The aim was to find the biaxial strain in the (0001) plane at which the effective electron mass of NaLiTaNbO6 (R3) reached 1.36 mₑ, within 0.01 mₑ. This was determined by calculations with PBE in CP2K 2026.2. Runs were possible only at the following settings: 0, +1.2, +2.4 and +3.6 %.

The search began at 0 %, where the result was 1.40 mₑ. Because the opening run sat at an extreme of the range and its result exceeded the target, the search continued from the one side left open. Setting +2.4 % was tried next and yielded 1.28 mₑ. Drawing a straight line through the two most recent results gave an estimate of about +0.8 %. At +1.2 %, the nearest setting available, the value was 1.34 mₑ. The search therefore found no suitable setting. Of the two neighbouring settings 0 % and +1.2 %, whose results lay on either side of the target of 1.36 mₑ, +1.2 % was closer, with 1.34 mₑ. Linear interpolation gave an estimate of about +0.8 %.

The runs described above are listed below in the order in which they were made.

| strain (%) | electron mass (mₑ) |
|---|---|
| 0 | 1.40 |
| 2.4 | 1.28 |
| 1.2 | 1.34 |